We look for a density of 3.0 g/cm³, within 0.4 g/cm³, among 11 crystals of space group P3m1. Each candidate is calculated in turn with PBEsol in Quantum ESPRESSO.

The table below gives the known mean atomic mass of each candidate.

```
candidate   mean atomic mass (u)
AlGa2AsN2                   44.9
Al3SbAs2                    58.8
CoCuAg                      76.8
TiCr3Al2C2                  35.2
CuAuPd2                    118.3
In2Cu2Au                   110.7
ZnCd3Se4                    89.8
GaAuSe2                    106.2
Cd3Te2Se                   111.9
HfCrWN3                     76.1
Al2PN                       24.7
```

In previous results for crystals of space group P3m1, the density is mostly higher when the mean atomic mass is higher. That trend guides which candidate to try.

1. For GaAuSe2, the first candidate, the result is 7.0 g/cm³.
2. The result is too high. We move to a crystal with a lower mean atomic mass, HfCrWN3 (76.1 u), which gives 12.7 g/cm³.
3. HfCrWN3 does not follow the rule of thumb: its result is further from the target. Other factors besides mean atomic mass play a part, so we go on. Since the value lies above the target, we take Al2PN, whose mean atomic mass is lower at 24.7 u. Its result is 2.7 g/cm³.

This crystal is the one that was looked for, so the search stops here.